We want the biaxial strain in the (0001) plane at which the volume per atom of SiC (R3m) comes to 10.14 Å³, give or take 0.03 Å³. Calculations with PBEsol in VASP 6.6.1 should tell us. The choice is restricted to the settings we can actually run, which are -1.5, -0.75, 0, +0.75 and +1.5 %.

The first run, at +0.75 %, gives 10.50 Å³. So far the result is too high. We know that stretching a crystal usually gives it more volume, so that points to 0 % as the next setting. It gives 10.35 Å³. A linear estimate from the last two points puts the target near -1.05 %, so we run the closest setting, -0.75 %, and get 10.22 Å³. The straight line through the two most recent runs hits the target around -1.21 %. At -1.5 %, the nearest available setting, we get 10.09 Å³. Neither -1.5 % nor -0.75 % gets within the tolerance, although the target of 10.14 Å³ lies between their results. The closer of the two is -1.5 % (10.09 Å³). Drawing a straight line between them, the target would be reached at roughly -1.21 %.

The runs described above are gathered in the following table, listed in the order they were run.

| strain (%) | volume per atom (Å³) |
|---|---|
| 0.75 | 10.50 |
| 0 | 10.35 |
| -0.75 | 10.22 |
| -1.5 | 10.09 |